The task was to identify which of 14 crystals that contain sulfur has a minimum direct gap of 1.8 eV within 0.1 eV. The minimum direct gap was computed successively for individual candidates with r2SCAN in GPAW 26.7.0. Structural relaxation had been carried out beforehand using PBEsol.

The following table gives the known mean atomic mass of each candidate.

\begin{tabular}{lr}
\hline
candidate & mean atomic mass (u) \\
\hline
ZnCdSeS (P3m1) & 72 \\
NaBiS2 (I4\_1/amd) & 74 \\
TiAu4S4 (I-42m) & 107 \\
Zn3BeSeS3 (P3m1) & 48 \\
Zn3CdSeS3 (R3m) & 60 \\
Sn6SeS5 (Amm2) & 79 \\
FeS2 (Pnnm) & 40 \\
Zn3BeS4 (P3m1) & 42 \\
ZnCd3Se2S2 (P3m1) & 78 \\
In4SeS3 (Pm) & 79 \\
ZnS (P6\_3mc) & 49 \\
Cu3TeS3Cl (R3m) & 56 \\
BaHfSO2 (P4/mmm) & 76 \\
Cd3SeS2 (P3m1) & 80 \\
\hline
\end{tabular}

Earlier results establish a tendency within crystals that contain sulfur: those with a higher mean atomic mass mostly have a smaller minimum direct gap. The candidates were chosen with this in mind. The search started with Cu3TeS3Cl, whose minimum direct gap comes out as 1.0 eV. Since the result is too low, FeS2, whose mean atomic mass is lower at 40 u, was calculated next, giving 1.7 eV. The result lies within the tolerance, and this crystal is therefore the one sought.